Search among 12 crystals of two elements for an elastic constant C44 of 349.16 GPa (tolerance 10.00 GPa). Each candidate run separately, LDA in CP2K.

From earlier calculations, volume per atom is already available for each candidate:

| candidate | volume per atom (Å³) |
|---|---|
| YS (rock salt) | 19.7 |
| GaSb (wurtzite) | 27.8 |
| CoBi (NiAs type) | 17.9 |
| Ge5C3 (P-43m) | 13.7 |
| Si7Ge (P-43m) | 19.8 |
| SiGe (wurtzite) | 20.6 |
| Si3N4 (Fd-3m) | 8.1 |
| GeSn (zinc blende) | 27.3 |
| BN (rock salt) | 5.2 |
| AlSb (zinc blende) | 28.4 |
| CaB6 (Pm-3m) | 9.8 |
| BSb (zinc blende) | 17.5 |

The choice of candidates relies on earlier results for crystals of two elements, in which a larger volume per atom has mostly come with a lower elastic constant C44. Began with GaSb, which gives 27.29 GPa. To bring the result up, Ge5C3 is calculated next, with a smaller volume per atom of 13.7 Å³. It gives 136.38 GPa. This is too low, so the next candidate has a smaller volume per atom: Si3N4, with 8.1 Å³. It gives 351.03 GPa. That meets the target of 349.16 GPa, so this crystal is the one looked for. Stopped after three runs.